### Finding the biaxial strain in the (001) plane that gives Al2Co3Cu3 (Amm2) a wanted maximum atomic spin moment

Here we search for the biaxial strain in the (001) plane that gives Al2Co3Cu3 (Amm2) a maximum atomic spin moment of 1.13 μB, within 0.01 μB, using PBEsol in Quantum ESPRESSO. Only the settings -0.75, 0, +0.75 and +1.5 % are available for runs.

The search begins at 0 %, which gives 1.10 μB.

This is below the target, but one point does not give a direction. A second run at +0.75 % gives 1.13 μB.

1.13 μB at +0.75 % meets the target. In total we needed two runs.